The share of As replaced by Sb needed for a chosen mean nearest-neighbour distance in KMgAs (P4/nmm)

For KMgAs (P4/nmm), which share of As replaced by Sb brings the mean nearest-neighbour distance to 2.9575 Å, within 0.0090 Å? We calculate it with PBEsol, using VASP. The settings we can actually compute are 0, 25, 50, 75 and 100 %, and no others.

At 75 % the result is 3.0484 Å. Too high, and with a single point the direction is unclear. A second run at 25 % gives 2.9792 Å. Drawing a line through the last two points puts the target near 9 %. We take 0 %, the closest option, and get 2.9556 Å. That is within the tolerance, so the search stops here.